## A target maximum zone-centre phonon frequency without LO shift among crystals that contain zinc

Which of 15 crystals that contain zinc has a maximum zone-centre phonon frequency without LO shift of 227.2 cm⁻¹, within 20.0 cm⁻¹? The maximum zone-centre phonon frequency without LO shift is calculated for one candidate at a time with MACE-MPA-0+D3(BJ) in MACE 0.3.16.

From earlier calculations, the bulk modulus of every candidate is already known:

| candidate | structure | bulk modulus (GPa) |
|---|---|---|
| ScZnAlO4 | R3m | 156.41 |
| Mg2ZnCdO4 | P3m1 | 115.30 |
| MgZn3CdTe5 | R3m | 47.07 |
| ScZn3InO6 | R3m | 138.57 |
| ZnCdGeO4 | Pmma | 147.52 |
| ZnTeO4 | F-43m | 53.20 |
| ZnHg4Te5 | I-4m2 | 41.27 |
| Sc4ZnCdO8 | F-43m | 156.09 |
| ZrZnAl2N4 | Pm | 169.88 |
| ZnCd3Cl8 | C2/m | 20.28 |
| MgZnCdO3 | P3m1 | 110.90 |
| Zn4TeSe3 | R3m | 58.77 |
| Zn2Al2CdO6 | R3m | 157.87 |
| MgZn2Sn3O6 | Pm | 67.50 |
| ZnSn3O4 | Amm2 | 39.24 |

The choice is guided by earlier results for crystals that contain zinc. In these, the crystals with a higher bulk modulus mostly also have a higher maximum zone-centre phonon frequency without LO shift.

First, Mg2ZnCdO4 is calculated. The result is a maximum zone-centre phonon frequency without LO shift of 595.3 cm⁻¹. The value exceeds the target, so a crystal with a lower bulk modulus comes next. For ZnCd3Cl8, with 20.28 GPa, the result is 241.5 cm⁻¹. The target is met by ZnCd3Cl8, with 241.5 cm⁻¹.